# Screening crystals of space group Pm-3m that contain nitrogen for a specified maximum zone-centre phonon frequency without LO shift

Candidates: 13 crystals of space group Pm-3m that contain nitrogen. Target: a maximum zone-centre phonon frequency without LO shift of 554 cm⁻¹, within 20 cm⁻¹. Method PBEsol, code VASP 6.6.1, one candidate per run. Earlier calculations give the mean nearest-neighbour distance of each candidate:

```
candidate  mean nearest-neighbour distance (Å)
HfIn3N4                                  2.328
Nb3MoN4                                  2.179
Ca3TlN                                   2.642
Sr3PN                                    2.715
Ti4CN3                                   2.113
Ca3GeN                                   2.578
Ti3InN4                                  2.169
Ba3PN                                    2.904
Mg3H3N                                   2.095
Hf3SiN4                                  2.238
Ca3SbN                                   2.605
Hf3VN4                                   2.212
Ba3BiN                                   2.985
```

Trend from earlier results, limited to crystals of space group Pm-3m that contain nitrogen: larger mean nearest-neighbour distance, mostly lower maximum zone-centre phonon frequency without LO shift. Candidates are picked accordingly.

For Ca3GeN, the first candidate, the maximum zone-centre phonon frequency without LO shift comes out as 348 cm⁻¹. This is too low, so the next candidate has a smaller mean nearest-neighbour distance: HfIn3N4, with 2.328 Å. It gives 471 cm⁻¹. Linear estimate: mean nearest-neighbour distance about 2.159 Å. Nearest remaining candidate: Ti3InN4, at 2.169 Å. Result: 631 cm⁻¹. From the last two points, a linear estimate points to a mean nearest-neighbour distance of roughly 2.246 Å. Hf3SiN4, with 2.238 Å, is the nearest candidate left. Its result is 530 cm⁻¹. The straight line through the last two results reaches the target at a mean nearest-neighbour distance of about 2.222 Å, and Hf3VN4 (2.212 Å) is closest among those left. It gives 560 cm⁻¹. It matches the target of 554 cm⁻¹. Search complete after five runs.